The task is to find which of 12 crystals that contain iron has a net spin moment per atom of 0.39 μB, within 0.06 μB. The net spin moment per atom is calculated one candidate at a time with PBE in PySCF 2.15.1.

We already have the density of states near the Fermi level of each candidate from previous calculations. They are:

```
candidate           structure  DOS within 0.2 eV of the Fermi level (states/eV per atom)
AlFe3                   Fm-3m                                                      0.975
Fe3Sn                   Fm-3m                                                      0.933
FePt3              Cu3Au type                                                      0.993
FeCu3                  P4/mmm                                                      0.590
LaFeO3       cubic perovskite                                                      0.422
Ca2NbFeO6              P4/mmm                                                      0.275
FeRh                CsCl type                                                      0.998
Mn3Fe3Sn2N2             P-4m2                                                      0.768
ZnFeNiSn                 P4mm                                                      0.669
Fe3Si                   Fm-3m                                                      0.725
FeGe                   P6/mmm                                                      0.762
Fe2CoNi                P4/mmm                                                      1.157
```

A helpful pattern from earlier work on crystals that contain iron is that those with a higher density of states near the Fermi level mostly have a larger net spin moment per atom. We can use that to decide which candidate to try.

1. I started with AlFe3, which gives 1.58 μB.
2. The result is above the target. I therefore moved to a crystal with a lower density of states near the Fermi level, namely LaFeO3 (0.422 states/eV per atom), which gives 0.66 μB.
3. This is more than the target, which points toward a lower density of states near the Fermi level. Ca2NbFeO6, with 0.275 states/eV per atom, gives 0.37 μB.

That is close enough to 0.39 μB, so the search stops with this crystal.